Using UPET with PET-OMAD-S, several runs were made to find the pressure at which Si7GeC6 (Cm) has a lattice parameter c of 9.8473 Å, allowing a difference of 0.0050 Å. No settings other than 0, 2, 4 and 8 GPa can be used in the calculations.

The first run, at 0 GPa, gives 9.9048 Å. Because pressure usually shortens the lattice parameters, and the value at this point is too high, it makes sense to move to 4 GPa. This run gave 9.8481 Å. The result is within the tolerance, so the search is complete after two runs.